We want the share of N replaced by P at which YAl3N4 (Cm) has a lattice parameter b of 3.938 Å, within 0.020 Å. The calculations for this are done with vdW-DF-C09 in SIESTA. For this question, the runs are limited to 0, 25, 50, 75 and 100 %. Other settings cannot be computed here.

For a start, we try 50 %, which gives 3.635 Å. This value is below the target. With only one run, we cannot yet tell which direction helps, so we try 100 % next and get 3.995 Å. The target is somewhere between the results at 50 % and 100 %. A run at 75 %, between them, gives 3.939 Å. This falls within the tolerance, so the search is finished. For exactly 3.938 Å, interpolation between the runs gives a setting of about 74.9 %.